Selecting among crystals that contain tin a crystal with a chosen effective electron mass

Our question is which of 9 crystals that contain tin has an effective electron mass equal to 0.479 mₑ, within a tolerance of 0.009 mₑ. We answer it by calculating one candidate at a time, with PBE in GPAW. These calculations start from crystal structures that had been relaxed with PBE+D3(BJ). Before we begin, it is helpful to see the band gap of each candidate. The values in the table come from earlier calculations.

\begin{tabular}{lrr}
\hline
candidate & structure & band gap (eV) \\
\hline
PtSnS4 & P3m1 & 0.71 \\
Sn3Se4S2 & C2/m & 0.58 \\
Sn3Se4S2 & R3 & 0.60 \\
Sn3SeS5 & R3 & 1.05 \\
ZrHfSnS6 & P3m1 & 0.73 \\
PtSnS4 & P2/m & 0.69 \\
PtSnS4 & P-3m1 & 0.58 \\
Sn4Se5S3 & Cm & 0.65 \\
MoSnTeO8 & P3m1 & 1.54 \\
\hline
\end{tabular}

Within crystals that contain tin, earlier results show that the effective electron mass is mostly larger when the band gap is larger. This observation guides the choice that follows. We begin with PtSnS4 (P3m1). Its effective electron mass comes out as 0.547 mₑ. We are above the target, so we look for a smaller band gap. The choice falls on Sn3Se4S2 (C2/m), with 0.58 eV, which gives 0.300 mₑ. A linear estimate from the last two results suggests a band gap of roughly 0.67 eV. Among those left, PtSnS4 (P2/m) is the nearest, at 0.69 eV. Its result is 0.479 mₑ. Its value matches the target of 0.479 mₑ within the tolerance, so this crystal is the one we sought.